The question is at which strain along [100] under uniaxial stress the transverse strain of CuBiSeO (P4/nmm) reaches 0.6 %, within 0.1 %. I answered it with PET-MAD-S 1.6 calculations in UPET. Runs are possible only at -1.6, -0.8, +0.8 and +1.6 %.

Starting at -0.8 % gives 0.3 %.

The value so far is too low. Since a crystal that is stretched in one direction usually shrinks across it, the next run was -1.6 %, which gave 0.6 %.

This meets the target of 0.6 % within the tolerance, and the search stops after two runs.